There are 11 candidates, all of them crystals that contain cadmium. We want one with a formation energy of -2.08 eV/atom, accurate to 0.07 eV/atom. The calculations use revPBE+D3(BJ), run in CP2K. For each candidate, the mean nearest-neighbour distance is known from earlier work. We list them here.

```json
[
  {"candidate": "Cd2HgTe2Se", "structure": "I-4m2", "mean nearest-neighbour distance (Å)": 2.7378},
  {"candidate": "Zn4CdSe4S", "structure": "Imm2", "mean nearest-neighbour distance (Å)": 2.4320},
  {"candidate": "CdS", "structure": "zinc blende", "mean nearest-neighbour distance (Å)": 2.5314},
  {"candidate": "Cd2PbSe2S", "structure": "I-4m2", "mean nearest-neighbour distance (Å)": 2.6588},
  {"candidate": "MgZnCd2Te4", "structure": "I-4", "mean nearest-neighbour distance (Å)": 2.6978},
  {"candidate": "Mg3CdF8", "structure": "C2/m", "mean nearest-neighbour distance (Å)": 2.0429},
  {"candidate": "CdHgTeSe", "structure": "P3m1", "mean nearest-neighbour distance (Å)": 2.6999},
  {"candidate": "Mg5Cd2O7", "structure": "I4/mmm", "mean nearest-neighbour distance (Å)": 2.1172},
  {"candidate": "Cd3Hg2SeS4", "structure": "R3m", "mean nearest-neighbour distance (Å)": 2.5492},
  {"candidate": "CdPbTeSe", "structure": "P3m1", "mean nearest-neighbour distance (Å)": 2.8013},
  {"candidate": "Cd2HgSe2S", "structure": "I-4m2", "mean nearest-neighbour distance (Å)": 2.5957}
]
```

For crystals that contain cadmium, earlier results link the mean nearest-neighbour distance to the formation energy. A larger mean nearest-neighbour distance mostly comes with a higher formation energy. The search follows this trend.

1. First we take Mg3CdF8. Its formation energy is -3.06 eV/atom.
2. The result falls short of the target. The next candidate should have a larger mean nearest-neighbour distance. We take Zn4CdSe4S, whose mean nearest-neighbour distance is 2.4320 Å, and obtain -0.66 eV/atom.
3. From the last two points, a straight line predicts a mean nearest-neighbour distance of roughly 2.2018 Å. The nearest remaining crystal is Mg5Cd2O7, with 2.1172 Å. It yields -2.09 eV/atom.

That is close enough to -2.08 eV/atom. This crystal is our answer.